At which biaxial strain in the (0001) plane does VCrMo2N4 (P-3m1) have a mean nearest-neighbour distance of 2.068 Å, within 0.002 Å? This is determined with SevenNet-0 calculations in SevenNet. The answer must come from runs at -3.6, -2.4, -1.2 and 0 %, since these are the only settings that can be computed.

At 0 %, the result is 2.091 Å. The current value is too high, and stretching a crystal usually moves its atoms apart. The search therefore moves to -1.2 %. The result there is 2.082 Å. The last two runs, joined by a straight line, meet the target at roughly -3.1 %. The next run is at -3.6 %: 2.062 Å. A linear estimate from the last two runs puts the target at about -2.9 %. The run at -2.4 %, the closest setting, gives 2.072 Å. Look at -3.6 % and -2.4 %. No other setting lies between them. The target of 2.068 Å falls between their results. But both results miss the tolerance. So the search ends with -2.4 % as the closest, at 2.072 Å. Drawing a straight line between the two results gives about -2.9 %.